# Tuning the band gap of ZrHfS4 (P-3m1) through the biaxial strain in the (0001) plane

The question here is which biaxial strain in the (0001) plane brings the band gap of ZrHfS4 (P-3m1) to 0.95 eV within 0.01 eV, and we address it with r2SCAN+rVV10 in VASP 6.6.1. All structures had previously been relaxed with PBE+D3(BJ), a different method from the one used for the properties. Only the settings -1.6, -0.8, 0, +0.8 and +1.6 % were available for the calculations, and any answer must be drawn from them.

We begin at 0 %, which yields 1.00 eV.

This is too high, and a single run does not show which way to go, so a second run is made at +1.6 %. It gives 1.07 eV.

Drawing a straight line through the last two results places the target near -1.14 %. The run at -0.8 %, the nearest possible setting, gives 0.95 eV.

That is close enough to the target of 0.95 eV, and the search is complete after three runs.